Selection of a crystal by shear modulus from crystals that contain oxygen

Calculations with SevenNet-l3i5 in SevenNet were made for one candidate after another, to find among 10 crystals that contain oxygen one with a shear modulus of 31.65 GPa within 2.00 GPa.

Earlier calculations had already given the formation energy of every candidate. These values were as follows.

| candidate | structure | formation energy (eV/atom) |
|---|---|---|
| ScNbO4 | Cmmm | −2.9566 |
| La2AlBiO6 | R-3 | −2.6895 |
| Mg4Zn3O7 | Cm | −2.1050 |
| ScAl3O6 | R-3 | −3.0373 |
| Zn2Cd5O7 | C2/m | −1.0660 |
| La3ScO6 | R3 | −3.4104 |
| Na2HIO | Pnma | −1.3378 |
| BaHf2SnO6 | Pmm2 | −2.9416 |
| Li4NbZn3O8 | R-3m | −1.7963 |
| ZnCu3O4 | Pmm2 | −0.6474 |

Among crystals that contain oxygen, a higher formation energy had mostly gone with a lower shear modulus in earlier results, and the candidates were chosen accordingly. The first candidate was ScNbO4, with a shear modulus of 81.08 GPa. Since the value was above the target, the search moved to a higher formation energy with Zn2Cd5O7, at −1.0660 eV/atom, which gave 42.13 GPa. This was too high, so a crystal with a higher formation energy came next: ZnCu3O4, with −0.6474 eV/atom. It gave 32.00 GPa. This was the crystal that had been looked for, and the search ended.